Which of 14 crystals that contain gallium has a formation energy of -1.232 eV/atom, within 0.100 eV/atom? This is found by calculations with r2SCAN in the unnamed plane-wave code, one candidate at a time.

Earlier work provides mean nearest-neighbour distance for each candidate, as listed in the following table.

```
candidate          mean nearest-neighbour distance (Å)
Ga5Sb4P (P4/mmm)                                2.9414
Al3GaHg2Se4 (Cm)                                2.6904
Ga2InSb2P (P3m1)                                2.5504
ScAl3Ga2N6 (Cm)                                 1.9169
GaP (wurtzite)                                  2.3580
Gd3GaO6 (Cm)                                    2.0733
Ta2Ga3 (P4/m)                                   2.6324
Ga2In2Sb3P (R3m)                                2.6182
GaInF6 (R-3)                                    1.9129
GaAlN2 (Cm)                                     1.9019
Al2Ga2CoAu (R-3m)                               2.4107
Ga5As2P2N (R3m)                                 2.2607
Ga5As3P2 (R3m)                                  2.4000
Ga3AsP2 (Cc)                                    2.3733
```

Among crystals that contain gallium, a larger mean nearest-neighbour distance has mostly been found together with a higher formation energy. The choice of candidates is guided by this.

First, Ga2In2Sb3P is calculated. The result is -0.188 eV/atom. The result is too high. A smaller mean nearest-neighbour distance is therefore sought. Ga5As2P2N is chosen (2.2607 Å), and it gives -0.325 eV/atom. This is too high. So a crystal with a smaller mean nearest-neighbour distance is taken next: ScAl3Ga2N6, with 1.9169 Å. It gives -1.299 eV/atom. With this crystal, the search is complete after three runs.